The goal is a minimum direct gap of 7.71 eV, within 0.30 eV, and the candidates are 12 crystals of space group I-4m2. Calculations with G0W0@PBE in VASP are done for one candidate at a time. The crystal structures had been relaxed with PBE before these calculations were run. The following table gives the mean atomic mass of every candidate. These values are known beforehand.

| candidate | mean atomic mass (u) |
|---|---|
| Hf2SiSnO8 | 53 |
| KInF4 | 38 |
| KAlF4 | 24 |
| TiSnO4 | 38 |
| AlIn2N3 | 50 |
| AlGa2As3 | 65 |
| VAlO4 | 24 |
| KGaF4 | 31 |
| Al3SbAs2 | 59 |
| AlGa2Sb3 | 89 |
| SiGeO4 | 27 |
| AlGa2P3 | 43 |

For crystals of space group I-4m2, earlier results indicate that the minimum direct gap is mostly smaller where the mean atomic mass is higher. The choice of candidates follows this trend.

The first candidate is AlIn2N3, and its minimum direct gap comes out at 0.94 eV. That is too low. A candidate with a lower mean atomic mass is needed, so KAlF4 (24 u) comes next and gives 10.73 eV. A linear estimate puts the target at a mean atomic mass of about 32 u. Of the remaining crystals, KGaF4 comes closest with 31 u, and its calculation gives 9.43 eV. Since the value is too high, the next choice is AlGa2P3, with a higher mean atomic mass of 43 u. The result is 2.48 eV. Since the value is too low, the next choice is KInF4, with a lower mean atomic mass of 38 u. The result is 7.56 eV. This is the crystal the search was looking for.